# Screening crystals that contain titanium for a chosen maximum instantaneous d-shell moment

This section searches 11 crystals that contain titanium for a maximum instantaneous d-shell moment of 3.1 μB, within 0.1 μB. Each candidate is calculated in turn with PBEsol+DMFT in w2dynamics. A prior relaxation with r2SCAN provided the structures for these calculations. The calculations assume a paramagnet at 600 K. For each candidate, the maximum lasting d-shell moment is already known from previous calculations. The table collects these values.

```
candidate  structure  max. lasting moment of a d shell (μB)
TiMnInPt       F-43m                                   3.29
TiAlCo2       P4/mmm                                   0.30
TiN         P6_3/mmc                                   0.07
TiV3Cr8        P-4m2                                   0.27
TiMn2Ga5      I4/mmm                                   2.72
Ti2N           P-31m                                   0.13
TiSiGe          F222                                   0.06
TiNbAlC        P-3m1                                   0.08
MgTiO3           R3c                                   0.03
TiCoSiGe      Pmn2_1                                   0.11
TiAl            Pmma                                   0.29
```

For crystals that contain titanium, earlier results link maximum lasting d-shell moment and maximum instantaneous d-shell moment. A higher value of one mostly comes with a higher value of the other. The choice of candidates follows this.

1. The first candidate is TiAlCo2. Its maximum instantaneous d-shell moment comes out as 1.6 μB.
2. The target is higher than this. A larger maximum lasting d-shell moment is needed. TiMn2Ga5, with 2.72 μB, yields 3.1 μB.

This is within the tolerance. This crystal is the one sought.